The aim was to find the share of W replaced by Ta at which the lattice parameter c of TiW7 (Cmmm) reached 17.8210 Å, within 0.0030 Å. Calculations with PBEsol in the unnamed code were used. Runs were possible only at 0, 3.57, 7.14 and 14.29 %.

A first calculation at 14.29 % returned 17.8979 Å.

An initial value above the target, obtained at the limit of the range, left settings on only one side to try. Next was 3.57 %: 17.8230 Å. This was within the tolerance, and the search for 17.8210 Å ended after two runs.